Screening films that contain silver for a target surface energy

This memo reports a search among 11 films that contain silver for one with a surface energy of 1.13 J/m², to within 0.01 J/m². Candidates are calculated one after another with EAM using LAMMPS 22 Jul 2025.

Earlier calculations give the mean nearest-neighbour distance for every candidate, as listed below.

\begin{tabular}{lrrr}
\hline
candidate & crystal structure & film & mean nearest-neighbour distance (Å) \\
\hline
NiCu2Ag(110) & P4mm & 7.6 Å & 2.522 \\
Cu2Ag(11-20) & P-3m1 & 4.0 Å & 2.532 \\
Ag2Pd(001) & Immm & 17.3 Å & 2.801 \\
CuAg(11-20) & P3m1 & 6.9 Å & 2.562 \\
Al3Cu3Ag(11-20) & R3m & 6.9 Å & 2.614 \\
Ag6Au(11-20) & R-3 & 7.6 Å & 2.788 \\
CoAg(10-10) & R-3m & 5.4 Å & 2.554 \\
NiAg(11-20) & WC type & 8.1 Å & 2.541 \\
AgAu(10-11) & R-3m & 7.5 Å & 2.771 \\
CoCuAg(11-20) & P3m1 & 6.6 Å & 2.511 \\
Al2CuAg2(010) & Immm & 5.9 Å & 2.768 \\
\hline
\end{tabular}

For films that contain silver, earlier results link a larger mean nearest-neighbour distance to a lower surface energy in most cases. The choice of candidates follows that trend.

1. First up is Al3Cu3Ag(11-20), at 1.25 J/m².
2. Next, AgAu(10-11), picked for its larger mean nearest-neighbour distance of 2.771 Å because the last value was too high. It returns 1.04 J/m².
3. Since the result falls short, Al2CuAg2(010) is chosen for its smaller mean nearest-neighbour distance of 2.768 Å. Result: 1.13 J/m².

That matches the target of 1.13 J/m², and the search ends after three runs.